We seek the strain along [100] under uniaxial stress at which Zn5CdO6 (Cm) has a volume per atom of 13.030 Å³, within 0.007 Å³. The answer comes from PBE calculations in VASP 6.6.1. The calculations can be done at -2, -1, 0, +1 and +2 % only.

First, a run at 0 %. It gives 13.112 Å³. A value that is too high calls for a change of setting. Since stretching a crystal usually gives it more volume, the change went toward −2 %. This gave 13.034 Å³. The result lies within the tolerance. No further runs are needed.